At which biaxial strain in the (001) plane does the volume per atom of MnFeNi2 (Pmmm) come to 11.12 Å³, within 0.02 Å³? This was determined from SevenNet-l3i5 calculations performed in SevenNet. Runs are available at -3.6, -2.4, -1.2 and 0 % and at no other settings.

The first calculation, at 0 %, gave 11.26 Å³. The next setting, -2.4 %, was selected on physical grounds: the value so far was too high, and stretching a crystal usually gives it more volume. This run gave 10.99 Å³. The last two results, joined by a straight line, point to about -1.2 %. A calculation at the nearest available setting, -1.2 %, gave 11.12 Å³. The result is within the tolerance, and no further runs were needed. In total the search took three runs.